This search went through 14 films with (11-20) faces to find one with an electron affinity of 3.971 eV, within 0.070 eV, with the electron affinity obtained for each candidate in turn from PBE calculations in Quantum ESPRESSO. We started from the band gap of the candidates, which earlier calculations had already provided, as given below.

```
candidate,crystal structure,film,band gap (eV)
ZnCdBrN(11-20),R3m,3.5 Å,0.37
Al3GaSb2P2(11-20),R3m,4.2 Å,1.72
CdS(11-20),NiAs type,7.6 Å,1.54
In2SbP(11-20),P3m1,8.9 Å,0.97
Sc2AlInN4(11-20),P3m1,8.7 Å,1.41
ScCuS2(11-20),P3m1,9.4 Å,1.06
ScH2Cl(11-20),P6/mmm,3.6 Å,2.46
Zn3TeSeS(11-20),P3m1,4.1 Å,2.52
Al2Ga3Sb5(11-20),R3m,8.8 Å,0.71
GaInAsN(11-20),P3m1,7.4 Å,0.30
WO3(11-20),P6/mmm,8.7 Å,0.74
AlInP2(11-20),R3m,6.1 Å,0.67
ScZnInO4(11-20),R3m,8.6 Å,1.79
SrZn2Sb2(11-20),P-3m1,4.6 Å,1.26
```

Previous results for films with (11-20) faces pointed to a smaller electron affinity in those with a larger band gap, and this served as the guide for the search. GaInAsN(11-20) was taken first, and its electron affinity came out at 4.382 eV. With the result too high, we chose AlInP2(11-20), whose band gap of 0.67 eV was larger. Its calculation gave 4.780 eV. AlInP2(11-20) did not follow the rule of thumb, and its result ended further from the target. The band gap therefore did not fully decide the outcome, and we carried on. Since the value was too high, the next candidate had a larger band gap. This was Sc2AlInN4(11-20), with a band gap of 1.41 eV, and it gave 2.982 eV. The last two results, joined by a straight line, suggested a band gap of about 1.00 eV. The next run was therefore for In2SbP(11-20), at 0.97 eV, and gave 3.961 eV. This was the crystal we had been looking for, and the search ended there.